### Finding the share of B replaced by Al that gives BN (zinc blende) the wanted lattice parameter a

At which share of B replaced by Al does the lattice parameter a of BN (zinc blende) reach 3.61 Å, within 0.04 Å? We answer this with calculations using PBE in CP2K 2026.2. We can only run the calculations at the following settings: 0, 25, 75 and 100 %. Values in between are not available.

For a start, we try 100 %, which gives 4.40 Å.

Here is what we know so far: the first run used the end of the range, and its value is too high. The remaining settings all lie on one side of it. Trying 75 % next, we get 4.22 Å.

Good direction, but not enough. We try 0 %, further on, which gives 3.63 Å.

We have hit the target of 3.61 Å closely enough, so no more runs are needed. In total the search took three runs.

Here are all the runs from this walkthrough, shown in the order we ran them.

| share replaced (%) | a (Å) |
|---|---|
| 100 | 4.40 |
| 75 | 4.22 |
| 0 | 3.63 |